We look for the biaxial strain in the (001) plane at which TaNb2CN2 (Immm) has a volume per atom of 11.3 Å³ (to within 0.1 Å³), using PBE in CP2K. Runs can be performed at -1.5, 0, +1.5 and +3 %, but not at any intermediate setting.

A first run at 0 % gives 10.9 Å³.
So far the value is too low. We know that stretching a crystal usually gives it more volume, so the search continues with +3 % and obtains 11.3 Å³.
This is within the tolerance, so the search ends here after two runs.